# Candidates with a given effective hole mass from crystals that contain nitrogen

For 11 crystals that contain nitrogen, the question is which one has an effective hole mass of 0.871 mₑ, give or take 0.020 mₑ. The effective hole mass of each candidate is calculated in turn with mBJ in VASP. All structures were first relaxed with r2SCAN, and these relaxed structures were used here. The table below lists the band gap of each candidate, taken from earlier calculations.

```
candidate          band gap (eV)
Sc3Ga2N5 (I4/mmm)            1.5
YIn4N5 (I4/m)                1.4
Sc3Al3GaBN8 (Pm)             3.3
YScGaN3 (P3m1)               1.7
LuScIn2N4 (P2/m)             2.7
Sc3AlIn2N6 (C2/m)            2.2
Al2BN3 (P6_3mc)              5.6
YSc2N3 (C2/c)                1.0
Th2TeN2 (I4/mmm)             2.3
Al2BN3 (P3m1)                5.5
Sc4GaIn3N8 (Pm)              2.2
```

Within crystals that contain nitrogen, earlier results point to a larger effective hole mass for those with a larger band gap, in most cases. This serves as a guide in the search.

A first calculation for Th2TeN2 yields an effective hole mass of 0.430 mₑ.

The result falls short of the target. Moving to a larger band gap, the next candidate is Al2BN3 (P3m1) (5.5 eV), which gives 0.867 mₑ.

That makes it the crystal sought, and the search stops after two runs.